This search covers 11 crystals that contain tin. The target band gap is 1.215 eV, within 0.050 eV. Candidates are calculated one after the other with PBEsol in FLEUR. The crystal structures were relaxed beforehand with PBE+D3(BJ), a different method. For every candidate, the mean atomic mass is known in advance. It is listed below.

| candidate | structure | mean atomic mass (u) |
|---|---|---|
| HfSnSe2S2 | Pm | 86.54 |
| SnSe2 | Pa-3 | 92.22 |
| SnS2 | P6_3mc | 60.94 |
| SnSeS | P2/m | 76.58 |
| ZnSnO2 | I4mm | 54.02 |
| TaSnSeS3 | P3m1 | 79.14 |
| SnSe2 | CdI2 type | 92.22 |
| HfSnS4 | C2/m | 70.91 |
| PtSnSe2S2 | Pm | 89.31 |
| SnO | Pmn2_1 | 67.35 |
| MgSnO2 | Imma | 43.75 |

The choice uses a trend seen before in crystals that contain tin. Crystals of this kind with a higher mean atomic mass mostly have a smaller band gap. The first candidate, SnSe2 (CdI2 type), gives 0.260 eV. Too low. So the next candidate has a lower mean atomic mass. This is SnO, at 67.35 u. Result: 1.228 eV. It matches 1.215 eV within the tolerance. The search ends with this crystal.